Selecting from zirconium-doped crystals that contain nitrogen by change in volume per atom

Using HSE06 in the unnamed code, we calculate the change in volume per atom of 8 zirconium-doped crystals that contain nitrogen one at a time until we find one that reaches 0.525 % within 0.060 %.

The following table summarises the distance to the site's neighbours for all candidates, as obtained in earlier calculations.

| candidate | crystal structure | defect | mean distance to neighbours (Å) |
|---|---|---|---|
| Ta3N5 | Cmcm | Zr-doped, cell of 48 atoms | 2.17 |
| Hf5N4 | R-3m | Zr-doped, cell of 36 atoms | 2.29 |
| HfN | rock salt | Zr-doped, cell of 54 atoms | 2.29 |
| Ti2N | I4_1/amd | Zr-doped, cell of 30 atoms | 2.18 |
| Ti2InN | P6_3/mmc | Zr-doped, cell of 32 atoms | 2.21 |
| MoN | P6_3/mmc | Zr-doped, cell of 72 atoms | 2.24 |
| Hf2CN4 | P-3m1 | Zr-doped, cell of 28 atoms | 2.11 |
| Hf2InN | P6_3/mmc | Zr-doped, cell of 32 atoms | 2.28 |

Within zirconium-doped crystals that contain nitrogen, earlier results show that a smaller change in volume per atom is mostly found together with a larger distance to the site's neighbours, and we let this guide the choice.

For the first candidate, Zr-doped Hf5N4, the change in volume per atom comes to 0.140 %. Since the value is too low, the search turns to a smaller distance to the site's neighbours, choosing Zr-doped MoN (2.24 Å). It gives 0.564 %. The result lies close enough to the target of 0.525 %, and this crystal is therefore the one sought.